# Determination of the biaxial strain in the (001) plane required for a target volume per atom in Mn3GaFe3Ge (P4mm)

The volume per atom of Mn3GaFe3Ge (P4mm) was calculated with VASP 6.6.1 at the PBE level for several values of the biaxial strain in the (001) plane, until a value of 12.174 Å³ was reached within 0.007 Å³. The search is limited to the values 0, +0.75, +1.5 and +2.25 %, at which calculations can be performed.

The search was started at +1.5 %, where 12.216 Å³ was found.

The value obtained so far was too high. Since stretching a crystal usually gives it more volume, the search moved to +0.75 %, which gave 12.171 Å³.

With this value, the target is reproduced within the tolerance, and the search was terminated.

Exactly 12.174 Å³ would be reached at approximately +0.800 %, as estimated by interpolation between the runs.